## Dependence of the minimum optical phonon frequency of YSc2InN4 (I-4m2) on biaxial strain in the (001) plane

The target is a minimum optical phonon frequency of 108.22 cm⁻¹ for YSc2InN4 (I-4m2), within 2.00 cm⁻¹. The corresponding biaxial strain in the (001) plane is located by a sequence of r2SCAN calculations in the unnamed plane-wave code. Within the present scheme, calculations are possible exclusively at -0.75, 0, +0.75 and +1.5 %.

At 0 %, the first calculation yields 143.74 cm⁻¹. As the result is too high and its dependence on the setting is not yet known, a second run follows at -0.75 %, which yields 146.02 cm⁻¹. Since the last step went the wrong way, the setting is moved to the opposite side, to +0.75 %, where the value is 131.86 cm⁻¹. The value moved towards the target but not far enough. Continuing in the same direction, the run at +1.5 % gives 107.81 cm⁻¹. With this result inside the tolerance, the search ends. Interpolation between the runs places the setting for exactly 108.22 cm⁻¹ at about +1.487 %.